This search goes through 8 crystals of space group P2/c to find one with a band gap of 4.008 eV, within 0.060 eV. The band gap is calculated with PBE in CP2K 2026.2, one candidate at a time. One detail to keep in mind is that the crystal structures were relaxed with r2SCAN before these calculations were made.

To guide the choice, the table below gives the known mean atomic mass for every candidate.

```
candidate	mean atomic mass (u)
LuTaO4	70.0
ScTaO4	48.3
SnSiO3	39.0
LaTaO4	64.0
YTaO4	55.6
LuNbO4	55.3
TaInO4	60.0
Ti2Si3Ge	42.1
```

For crystals of space group P2/c, earlier results show a common pattern: when the mean atomic mass is higher, the band gap is mostly larger as well. Let's use that to pick candidates. First on the list is TaInO4, which gives a band gap of 3.634 eV. That falls short, so the next candidate is LaTaO4, with a higher mean atomic mass of 64.0 u. Its result is 3.972 eV. This crystal matches the target, which ends the search after two runs.